Objective: find the pressure at which the change in volume per atom of CdS (zinc blende) reaches -9.6 % within 0.3 %. Each run is an r2SCAN+D3(BJ) calculation in GPAW 26.7.0. Runs are available only at the following settings: 2, 4, 6 and 8 GPa.

The first run is made at 4 GPa and gives -5.4 %. This is above the target. One run does not show in which direction to move, so a second run is made at 8 GPa. It gives -9.6 %. The search is terminated: the tolerance is satisfied after two runs.